### Finding the biaxial strain in the (001) plane that gives SiO2 (rutile) a set minimum direct gap

At which biaxial strain in the (001) plane does the minimum direct gap of SiO2 (rutile) come to 5.325 eV, within 0.020 eV? We find out with PBEsol in VASP. The runs exist for -0.8, 0, +0.8 and +1.6 %, and for no other settings.

At -0.8 % the calculation gives 5.457 eV. The first run used a setting at one end of the range and gave a value that is too high. Only settings on one side remain. The next run therefore uses +0.8 %, which gives 5.186 eV.

We draw a straight line through the last two results. It hits the target near -0.02 %. We run at 0 %, the closest setting, and get 5.318 eV. This lies within the tolerance of the target, so the search ends.